Which of the crystals of two elements has the band gap we want

You wanted to know which of the 8 crystals of two elements has a band gap of 2.5 eV, within 0.1 eV. Since the band gap has to be calculated for one candidate at a time, I ran them one after another with MS2 in VASP. I should add that the structures used here had already been relaxed with r2SCAN+rVV10. For every candidate the mean atomic mass was already available, as the table below shows.

```
candidate,structure,mean atomic mass (u)
CrCl3,R-3,39.6
Se2C,Pa-3,56.7
Te2C,Pa-3,89.1
BN,R3m,12.4
BN,P6_3/mmc,12.4
SnSe,Pnma,98.8
FeCl3,R-3,40.5
MnBr2,R-3m,71.6
```

In earlier results for crystals of two elements, the ones with a higher mean atomic mass mostly have a smaller band gap, so I picked candidates with that in mind. The search began with SnSe, at 0.7 eV. To bring the value up, the next candidate needed a lower mean atomic mass, so I took Se2C (56.7 u), which gave 2.6 eV. That matches 2.5 eV, so this crystal is the one the search was after.